To find a volume per atom of 21.0 Å³ within 0.3 Å³ among 13 crystals that contain nickel, the candidates are calculated one by one with r2SCAN in VASP. The following table gives the known mean atomic mass of every candidate.

```
candidate,structure,mean atomic mass (u)
NiSn,CsCl type,88.7
Ni2Pt2SiGe3,Pm,94.2
GaNiIrBi,Pmn2_1,132.4
HfNiIrSi2,Cccm,97.1
Al3NiCuRh,Amm2,51.0
NiAuSnBi,P3m1,145.8
In5Ni2Ag2Bi,P3m1,111.6
NiCu5Sn2,Amm2,76.7
Co3NiSi3Ge,R3,49.0
NiAuSn,I4/mmm,124.8
Al2NiRu,P4/mmm,53.4
ZrNiSn,half-Heusler,89.5
NiBr3,R-3c,74.6
```

Earlier results for crystals that contain nickel show that those with a higher mean atomic mass mostly have a larger volume per atom. This guides the choice of candidates.

Starting with GaNiIrBi, the volume per atom is found to be 17.9 Å³.

Too low a value calls for a higher mean atomic mass, so NiAuSnBi (145.8 u) follows. It gives 21.1 Å³.

This crystal fulfils the condition, which concludes the search.